Task: determine the pressure for which the lattice parameter a of Si (I-43m) equals 10.046 Å to within 0.004 Å, using PBE calculations in GPAW. Only 0, 0.5, 1, 1.5 and 2 GPa may be used as settings for the runs.

Run 1 at 0 GPa: 10.115 Å.

At present the value is too high. It is known that pressure usually shortens the lattice parameters, so the search moves to 0.5 GPa. This gives 10.095 Å.

A straight line through the two latest results meets the target near 1.73 GPa, so the next run is at 1.5 GPa: 10.054 Å.

Since the last step did not go far enough, 2 GPa is tried next, giving 10.035 Å.

No setting meets the tolerance. The neighbouring settings 1.5 GPa and 2 GPa give results either side of the target of 10.046 Å, but neither lies close enough. The nearer is 1.5 GPa, with 10.054 Å, and a straight line between the two results reaches 10.046 Å at about 1.71 GPa.